**A crystal with a specified ionisation energy from among films with (010) faces that contain nitrogen**

We sought which of 12 films with (010) faces that contain nitrogen has an ionisation energy of 4.182 eV, within 0.090 eV, calculating the ionisation energy one candidate at a time with PBEsol in the unnamed code.

Earlier calculations provide the band gap for every candidate, as summarized below.

| candidate | crystal structure | film | band gap (eV) |
|---|---|---|---|
| Sc3AlN4(010) | C2/m | 7.7 Å | 0.57 |
| CdGeN2(010) | Pna2_1 | 6.9 Å | 1.10 |
| Ta2WMoN4(010) | Cm | 6.1 Å | 0.19 |
| NaLi2Sc3N3Cl3(010) | Cm | 5.0 Å | 2.12 |
| Sc2GaInN4(010) | P2_1/m | 6.3 Å | 0.78 |
| AlGa3P2N2(010) | Cm | 8.8 Å | 1.28 |
| Si2CN4(010) | P2_1/m | 6.9 Å | 0.90 |
| Mg2TaN3(010) | C2/m | 9.2 Å | 0.54 |
| CsCN(010) | Amm2 | 8.6 Å | 4.31 |
| ScAlIn2N4(010) | – | 8 Å, N at the surface | 1.20 |
| YCN(010) | C2/m | 7.4 Å | 0.16 |
| Si6P2N4O3(010) | – | 8 Å, P at the surface | 1.40 |

Since earlier results for films with (010) faces that contain nitrogen show that a larger band gap mostly goes with a higher ionisation energy, the candidates are chosen with this in mind. The first candidate is Sc3AlN4(010), with a calculated ionisation energy of 3.493 eV. As the result is too low, AlGa3P2N2(010) was taken next because of its larger band gap, 1.28 eV, and it gives 5.378 eV. A linear estimate from the last two results places the target near a band gap of 0.83 eV. The closest remaining candidate is Sc2GaInN4(010), with 0.78 eV. It gives 4.233 eV. This crystal is therefore the one that was looked for, and the search ends after three runs.